Target: a formation energy of -2.3038 eV/atom, within 0.0800 eV/atom. Candidates: 10 crystals that contain titanium. Each is calculated in turn with MACE-MPA-0, using MACE 0.3.16.

Table: mean nearest-neighbour distance for each candidate, from earlier calculations.

| candidate | structure | mean nearest-neighbour distance (Å) |
|---|---|---|
| TiAlCoCu | Pmm2 | 2.4446 |
| TiSiCO6 | P2 | 1.5148 |
| TiTaRu2 | Heusler | 2.7013 |
| Zr3Ti3WN7 | Cm | 2.1437 |
| TiCuAgW | P4mm | 2.7194 |
| ZrTiGe | P-62m | 2.6897 |
| TiZn2SiO6 | R3 | 1.8679 |
| Ti3VSi2Ge2 | Pmmm | 2.5765 |
| Ti5Co11 | P4mm | 2.4989 |
| Ba3ZrTiSnO9 | Amm2 | 2.2069 |

For crystals that contain titanium, a larger mean nearest-neighbour distance has mostly gone with a higher formation energy in earlier results, and the choice follows this.

1. Starting with TiTaRu2, the calculation gives -0.5611 eV/atom.
2. The result is above the target. A smaller mean nearest-neighbour distance is needed, so Zr3Ti3WN7 (2.1437 Å) comes next and gives -1.4833 eV/atom.
3. The last two results give a linear estimate of about 1.6476 Å for the mean nearest-neighbour distance. Among the rest, TiSiCO6 (1.5148 Å) is nearest. It gives -2.3360 eV/atom.

This is the crystal sought, and the search stops here after three runs.